### Crystals of space group P4/nmm screened by Debye temperature

The search covers 15 crystals of space group P4/nmm. Goal: a Debye temperature of 191.96 K, within 10.00 K. Each candidate is run separately with PET-OMat-S in UPET 0.3.1. Candidates and their mean nearest-neighbour distance, from earlier calculations:

| candidate | mean nearest-neighbour distance (Å) |
|---|---|
| NbMo | 2.777 |
| SmBiTe | 3.207 |
| ThBiTe | 3.261 |
| SrTiBePb2 | 2.861 |
| CaLiBi | 3.037 |
| NaSrP | 2.823 |
| ZrNiGe2 | 2.590 |
| CoPdGe | 2.397 |
| ZrTiAg | 2.872 |
| NaZnGe | 2.782 |
| ThBi2 | 3.276 |
| ZnCr4Ga | 2.478 |
| WSiGe | 2.616 |
| CoPt | 2.551 |
| Ti2CoCu | 2.552 |

Earlier results for crystals of space group P4/nmm show that a larger mean nearest-neighbour distance mostly goes with a lower Debye temperature. This guides the choice. To begin, NaSrP was calculated. It gives 227.63 K. Too high. A crystal with a larger mean nearest-neighbour distance comes next: SrTiBePb2, at 2.861 Å. It gives 194.73 K. Done in two runs: this crystal is the one that was looked for.